Which of these 10 crystals that contain aluminium has an electron mean free path at 300 K of 19.87 nm, within 0.60 nm? To answer that, the candidates were calculated one at a time with r2SCAN in the unnamed plane-wave code.

From earlier calculations, the Fermi velocity of each candidate is already known:

| candidate | mean Fermi velocity (×10⁵ m/s) |
|---|---|
| BaAlGa (P-6m2) | 3.3 |
| AlGaNi2 (P4/mmm) | 7.1 |
| TiAl (NiAs type) | 3.2 |
| AlRu (WC type) | 7.1 |
| Al2Au (antifluorite) | 11.2 |
| AlPd (CsCl type) | 10.3 |
| Al2NiCu (Heusler) | 10.6 |
| LaAlGa (P-6m2) | 4.9 |
| Mo2AlC (P-6m2) | 3.7 |
| AlAg (P-3m1) | 8.7 |

Earlier results for crystals that contain aluminium show that those with a higher Fermi velocity mostly have a longer electron mean free path at 300 K. That gives a sensible way to choose which candidate to try.

Starting with AlRu, the calculated electron mean free path at 300 K is 18.49 nm.

Too low, so the next choice is a crystal whose Fermi velocity is higher. That is AlAg, at 8.7 ×10⁵ m/s, and it comes out at 19.54 nm.

This is close enough to the target of 19.87 nm, so the search ends here, after two runs.